The mean nearest-neighbour distance of MoSeS (single layer) is to reach 2.4474 Å, within 0.0006 Å, by a suitable choice of strain along the line at right angles to a shortest lattice vector under uniaxial stress. Calculations with Stillinger-Weber in LAMMPS 22 Jul 2025 find it. The available settings are limited to -0.8, 0, +0.8 and +1.6 %.

We begin at +0.8 % and obtain 2.4451 Å.
The value is too low. We know that stretching a crystal usually moves its atoms apart, so +1.6 % is the setting to try, and it yields 2.4473 Å.
Close enough to 2.4474 Å, within the tolerance. Done.